Using GPAW with PBE+D3(BJ), we determine the pressure at which the density of TiSnS4 (P3m1) comes to 4.02 g/cm³, allowing a tolerance of 0.01 g/cm³. Runs are limited to 0, 0.5, 1, 1.5 and 2 GPa, and no intermediate settings are available.

At 0 GPa, the starting point, the result is 3.96 g/cm³.

So far the value is too low. It is known that pressure raises the density. The search therefore moves to 1 GPa, which gives 4.07 g/cm³.

Drawing a straight line through the two most recent points gives about 0.55 GPa for the target. The closest setting we can use is 0.5 GPa, and it yields 4.02 g/cm³.

The target value is thus reached within the tolerance, and the search ends at this point.